Point defects in crystals that contain niobium selected by their defect formation energy

We ask which of 12 point defects in crystals that contain niobium has a defect formation energy of 3.41 eV, within 0.30 eV. The defect formation energy is calculated with r2SCAN in the unnamed plane-wave code, one candidate at a time. The maximum shift of a host atom of every candidate is already known from earlier calculations and is collected below.

| candidate | crystal structure | defect | max. shift of a host atom (Å) |
|---|---|---|---|
| Nb2O5 | – | Nb vacancy (5-fold site), sheet, cell of 27 atoms | 2.24 |
| Nb2CN | Imm2 | N-on-C antisite, cell of 32 atoms | 0.01 |
| TaNbC2 | P-6m2 | C vacancy (next to 2 Nb and 3 Ta), cell of 47 atoms | 0.10 |
| Nb3Ag | P2/m | Ag-on-Nb antisite (site 1 of 2), cell of 32 atoms | 0.12 |
| TaNbP2 | Cm | P vacancy (site 6 of 6), cell of 35 atoms | 0.05 |
| TaNbW2 | P2/m | Nb-on-W antisite, cell of 32 atoms | 0.03 |
| Ti5Nb | P6/mmm | Ti-on-Nb antisite, cell of 36 atoms | 0.01 |
| ZrNbN2 | P-6m2 | Nb vacancy, cell of 35 atoms | 0.15 |
| ScNbC2 | R-3m | O interstitial, cell of 29 atoms | 0.14 |
| Li2TaNbO6 | R3 | O vacancy (site 2 of 2), cell of 39 atoms | 0.12 |
| TaNb4N5 | P-6m2 | Nb vacancy (site 1 of 2), cell of 39 atoms | 0.16 |
| YNbO4 | C2/c | Y vacancy, cell of 23 atoms | 0.34 |

Earlier results give a useful pointer here: among point defects in crystals that contain niobium, those with a larger maximum shift of a host atom tend, in most cases, to have a higher defect formation energy as well.

For the C vacancy in TaNbC2, the first candidate, the calculated defect formation energy is 1.56 eV. Being below the target, this result leads us to the Y vacancy in YNbO4, which has a larger maximum shift of a host atom of 0.34 Å. The calculation returns 15.80 eV. Being above the target, this result leads us to the Ag-on-Nb antisite in Nb3Ag, which has a smaller maximum shift of a host atom of 0.12 Å. The calculation returns 0.27 eV. From a linear estimate based on the last two results, the target should lie at a maximum shift of a host atom near 0.16 Å. The nearest remaining candidate, the Nb vacancy in TaNb4N5 at 0.16 Å, gives 3.95 eV. This is too high, so a crystal with a smaller maximum shift of a host atom is chosen next: the O interstitial in ScNbC2, with a maximum shift of a host atom of 0.14 Å. It gives 0.21 eV. As the value is too low, the next candidate should have a larger maximum shift of a host atom. For the Nb vacancy in ZrNbN2, with 0.15 Å, the calculation gives 3.37 eV. This crystal is therefore the one being looked for, and the search stops.